For 10 crystals that contain mercury, the question is which one has a maximum atomic spin moment of 3.23 μB within 0.10 μB. Runs use PBEsol with FLEUR, one crystal at a time. Earlier calculations provide the density of states near the Fermi level for all candidates, as shown here.

| candidate | DOS within 0.2 eV of the Fermi level (states/eV per atom) |
|---|---|
| Ce3Hg (I4/mmm) | 3.40 |
| Mn2Ni4HgSi (R-3m) | 0.63 |
| FeNiHgPb (P4mm) | 0.84 |
| PrCdHg2 (Heusler) | 2.46 |
| CeHgPd (P-62m) | 2.54 |
| MnHg (CsCl type) | 0.92 |
| CeHgSn (P6_3mc) | 2.48 |
| MnNi2Hg (Heusler) | 0.68 |
| ErYCdHg (F-43m) | 4.60 |
| ZnCrFeHg (P4mm) | 0.83 |

Among crystals that contain mercury, a higher density of states near the Fermi level has mostly gone with a smaller maximum atomic spin moment in earlier results. The choice of the next candidate relies on this, within crystals that contain mercury only. The first candidate is FeNiHgPb, with a maximum atomic spin moment of 2.66 μB. Too low: the search moves to a lower density of states near the Fermi level, choosing Mn2Ni4HgSi (0.63 states/eV per atom). The result is 3.23 μB. This matches the target of 3.23 μB within the tolerance, so the crystal is the one looked for.